Calculations with rev-vdW-DF2, run in VASP 6.6.1, are used to find the strain along [1-100] under uniaxial stress at which Cd2Bi2Te5 (P-3m1) has a volume per atom of 33.92 Å³ to within 0.01 Å³. Only the following settings can be calculated: -0.75, 0, +0.75 and +1.5 %.

The search starts at 0 %, which gives 33.77 Å³. So far the value is too low. It is known that stretching a crystal usually gives it more volume. Accordingly, +0.75 % is tried next and gives 33.84 Å³. A linear estimate from the last two runs puts the target near +1.61 %. The closest setting available, +1.5 %, gives 33.92 Å³. The result is close enough to the target, and no further runs are needed.